## A search among crystals of space group Imma for a chosen mean nearest-neighbour distance

Calculations with r2SCAN in VASP were made one candidate at a time to find which of 10 crystals of space group Imma had a mean nearest-neighbour distance of 2.14 Å, with a tolerance of 0.02 Å. For every candidate, the mean atomic mass had been known beforehand. The values are given below.

| candidate | mean atomic mass (u) |
|---|---|
| PdSnS2 | 72.31 |
| LaAu2 | 177.62 |
| AlCuW | 91.46 |
| Zr3TiN4 | 47.20 |
| Hf2TiNbN4 | 69.22 |
| PdPbS2 | 94.44 |
| CrFe2O4 | 32.53 |
| NbVC2 | 41.97 |
| Hf2GeN4 | 69.38 |
| LaHfNO2 | 72.68 |

Previous results had indicated that, among crystals of space group Imma, a higher mean atomic mass usually meant a larger mean nearest-neighbour distance, and candidates were chosen with this in view. The first crystal calculated was Hf2TiNbN4. Its mean nearest-neighbour distance came out at 2.20 Å. Since the result was too high, the search moved to Zr3TiN4, a crystal with a lower mean atomic mass of 47.20 u. Its value was 2.21 Å. Contrary to the rule of thumb, Zr3TiN4 gave a value further from the target. The mean atomic mass was thus not the only factor, and the search continued. As the value was above the target, NbVC2 was calculated next, having a lower mean atomic mass, 41.97 u. It gave 2.15 Å. This crystal was therefore the one sought, and the search ended after three runs.